Here we search 12 crystals that contain arsenic for a Debye temperature of 316.22 K within 7.00 K. We run LDA calculations in VASP, one candidate after the other.

Before starting, it helps to look at what is already known. The mean nearest-neighbour distance of each candidate has been calculated before and is given below.

```json
[
  {"candidate": "Al2BiAs", "structure": "P3m1", "mean nearest-neighbour distance (Å)": 2.5412},
  {"candidate": "OsAs2", "structure": "Pnnm", "mean nearest-neighbour distance (Å)": 2.4336},
  {"candidate": "B4AsN3", "structure": "P-43m", "mean nearest-neighbour distance (Å)": 1.6761},
  {"candidate": "Ga3As2N", "structure": "P3m1", "mean nearest-neighbour distance (Å)": 2.1830},
  {"candidate": "NaAsF4", "structure": "R-3m", "mean nearest-neighbour distance (Å)": 2.1270},
  {"candidate": "Ga4SbAs3", "structure": "P-43m", "mean nearest-neighbour distance (Å)": 2.4672},
  {"candidate": "Al3SbAsP", "structure": "Imm2", "mean nearest-neighbour distance (Å)": 2.4535},
  {"candidate": "In2BAsP2", "structure": "Imm2", "mean nearest-neighbour distance (Å)": 2.1739},
  {"candidate": "Al2GaSbAs2", "structure": "P3m1", "mean nearest-neighbour distance (Å)": 2.4721},
  {"candidate": "Al2In2SbAs3", "structure": "Amm2", "mean nearest-neighbour distance (Å)": 2.5273},
  {"candidate": "Ga4Sb3As", "structure": "P-43m", "mean nearest-neighbour distance (Å)": 2.5305},
  {"candidate": "PtAs2", "structure": "C2/c", "mean nearest-neighbour distance (Å)": 2.4100}
]
```

Earlier results for crystals that contain arsenic show that those with a larger mean nearest-neighbour distance mostly have a lower Debye temperature. We use this to guide the choice.

We start with OsAs2. Its Debye temperature is 439.23 K. Too high. We therefore choose Ga4Sb3As, with a larger mean nearest-neighbour distance of 2.5305 Å, and obtain 274.13 K. The linear estimate gives a mean nearest-neighbour distance of about 2.5058 Å. The nearest candidate left is Al2In2SbAs3, whose mean nearest-neighbour distance is 2.5273 Å, and its result is 275.43 K. The result is below the target, so the next candidate should have a smaller mean nearest-neighbour distance. We take Al2GaSbAs2, whose mean nearest-neighbour distance is 2.4721 Å, and get 321.91 K. This crystal is the one we were looking for, since its result lies within the tolerance of the target.